We search for the biaxial strain in the (001) plane that brings the mean nearest-neighbour distance of Cd3Hg2Te3Se2 (R3m) to 2.737 Å. The tolerance is 0.001 Å. All runs use r2SCAN in VASP. Runs are possible only at -0.8, 0, +0.8 and +1.6 %.

At 0 %, the first run yields 2.744 Å. The value so far is too high. We know that stretching a crystal usually moves its atoms apart. This points to −0.8 % as the next setting. It gives 2.737 Å. This result meets the target. The search stops after two runs.